Among 14 crystals that contain zirconium, I looked for one with a bulk modulus of 245 GPa to within 6 GPa, running PET-MAD-S 1.6 in UPET on one candidate after the other.

Earlier calculations give the formation energy for every candidate, listed below.

```
candidate      structure  formation energy (eV/atom)
ZrTa3Nb2Sn2         Pmm2                     -0.1626
Zr2W3MoN6             Cm                     -0.7579
ZrHfNb2N4           Pmm2                     -1.6553
Zr4Ge3Sn            P3m1                     -0.0853
ZrHfN2          P6_3/mmc                     -2.0000
ZrTi2MoN4            R3m                     -1.5071
SrZrZn6Ge3           P-6                     -0.3303
ZrHfN2              P3m1                     -1.9502
Zr4Ti2NbMoSi8         Cm                     -0.7791
Zr3HfN4            P-6m2                     -1.9648
Zr4CdGeC2          P-6m2                     -0.8050
Zr3HfSi8            C222                     -0.5213
ZrAg              P4/mmm                     -0.0067
ZrHfSiGe              Pm                     -0.8388
```

For crystals that contain zirconium, earlier results link a higher formation energy to a lower bulk modulus in most cases. This is used to pick the next candidate.

The first candidate is Zr4Ge3Sn, with a bulk modulus of 96 GPa. The result is below the target, so I moved to a crystal with a lower formation energy, namely ZrHfNb2N4 at -1.6553 eV/atom. It gives 240 GPa. With this result inside the tolerance, the search is complete after two runs.